## Targeting a prescribed transverse strain of TaWSe4 (P-6m2) via the strain along [11-20] under uniaxial stress

For TaWSe4 (P-6m2), the strain along [11-20] under uniaxial stress required for a transverse strain of 0.188 % within 0.040 % is located by successive PBE+D3(BJ) runs in GPAW 26.7.0. Calculations are available only at the following settings: -1.5, -0.75, +0.75 and +1.5 %.

The first run, at +0.75 %, gives -0.192 %. It is known that a crystal that is stretched in one direction usually shrinks across it. As the value so far is too low, the search moves to -0.75 %, which gives 0.185 %. With this result inside the tolerance, the search concludes after two runs.